A search over the biaxial strain in the (001) plane for the band gap of TiPbO4 (Cmmm)

The target is a band gap of 2.29 eV for TiPbO4 (Cmmm), with a tolerance of 0.02 eV, and the setting to be varied is the biaxial strain in the (001) plane. The calculations are done with HSE06 in VASP 6.6.1. Structural relaxation had been carried out with LDA before the properties were calculated. Only the settings -1.2, 0, +1.2 and +2.4 % are available for the runs.

The search begins at 0 %, where the result is 2.43 eV. The result so far is too high, but with only one point the direction of change is not yet known. A second run at +2.4 % gives 2.23 eV. A linear estimate from the last two points puts the target at roughly +1.7 %. The next run is therefore made at +1.2 %, the nearest available setting, and gives 2.33 eV. No available setting meets the target. The neighbouring settings +1.2 % and +2.4 % give results on either side of 2.29 eV, but both lie outside the tolerance. Of the two, +1.2 % comes closer, with 2.33 eV, and a linear interpolation between them places the target at about +1.7 %.